## Strain normal to the plane of Zn2GeSnO6 (R3) as a function of biaxial strain in the (0001) plane

Question: at which biaxial strain in the (0001) plane does the strain normal to the plane of Zn2GeSnO6 (R3) reach -1.9 %, within 0.2 %? Calculations with LDA in GPAW 26.7.0 answer it. Only the following settings are available: -2.4, -1.2, +1.2 and +2.4 %.

Start at -2.4 %. Result: 2.2 %. Because a crystal that is stretched in a plane usually gets thinner across it and the current value is too high, the next setting to try is -1.2 %. This yields 1.1 %. By a linear estimate the target lies near +2.1 %. The nearest setting available is +2.4 %. Result: -2.0 %. This lies within the tolerance. The search ends.